## Screening crystals that contain sulfur for a set maximum zone-centre phonon frequency without LO shift

We have 13 crystals that contain sulfur and want one with a maximum zone-centre phonon frequency without LO shift of 324.78 cm⁻¹, give or take 10.00 cm⁻¹. Each candidate gets its own r2SCAN calculation in the unnamed plane-wave code.

Earlier work has calculated the volume per atom for all candidates. The table lists them.

```
candidate,structure,volume per atom (Å³)
ZrS,NiAs type,17.7
MgCd2SeS2,Imm2,25.6
InTlS2,I4/mcm,26.1
HfSnS4,I-4,29.4
Zr2SN2,P6_3/mmc,14.6
ZnCd5S6,P3m1,24.4
Li3PS4,I-42m,19.5
Hg5Te2S3,R3m,29.7
AlGaAu2S4,I-4,21.0
MgZn2S3,Cmc2_1,20.6
AuBS2,I-42d,16.0
NdS,rock salt,24.1
CdHg3SeS3,Amm2,26.7
```

For crystals that contain sulfur, earlier results link the two properties in opposite directions: where the volume per atom is larger, the maximum zone-centre phonon frequency without LO shift is mostly lower. That pattern steers the search.

The first candidate is CdHg3SeS3, and its maximum zone-centre phonon frequency without LO shift comes out at 277.86 cm⁻¹.

Too low. We turn to ZnCd5S6, whose volume per atom is smaller at 24.4 Å³, and obtain 325.67 cm⁻¹.

That matches the target of 324.78 cm⁻¹, and the search ends after two runs.